### Searching crystals of three elements for a target volume per atom

We screened 12 crystals of three elements for a volume per atom of 19.1 Å³, within 0.5 Å³, by calculating one candidate at a time with r2SCAN in GPAW. The following table contains the mean atomic mass of all candidates, which was known in advance.

| candidate | structure | mean atomic mass (u) |
|---|---|---|
| ZrGeO4 | P2_1 | 38.0 |
| VAlCo2 | Heusler | 48.9 |
| VSiC2 | P6_3mc | 25.8 |
| AlIn3P4 | Cm | 61.9 |
| NbSi3C4 | Cmmm | 28.2 |
| W3Si5Ge | Cm | 85.0 |
| LaCo2B2 | I4/mmm | 55.7 |
| ZrHf3Si8 | Amm2 | 70.9 |
| AlGa3H12 | R-3m | 15.5 |
| InIrBi | half-Heusler | 172.0 |
| CsNbO3 | Amm2 | 54.8 |
| Ga2SiSe | I-42d | 61.6 |

The selection relied on a trend observed earlier for crystals of three elements: where the mean atomic mass was higher, the volume per atom was mostly larger as well. For ZrGeO4, calculated first, the volume per atom came out as 10.6 Å³. As the result was too low, W3Si5Ge followed, with a higher mean atomic mass of 85.0 u. It gave 13.7 Å³. The last two results, joined by a straight line, pointed to a mean atomic mass of about 166.9 u. Among those left, InIrBi was closest at 172.0 u, and it gave 23.0 Å³. The interval from 85.0 u to 172.0 u in mean atomic mass was indicated by the results and the search rule as the location of the wanted crystal. No untried candidate lay within it, so the search was closed. The closest computed value was that of InIrBi, 23.0 Å³.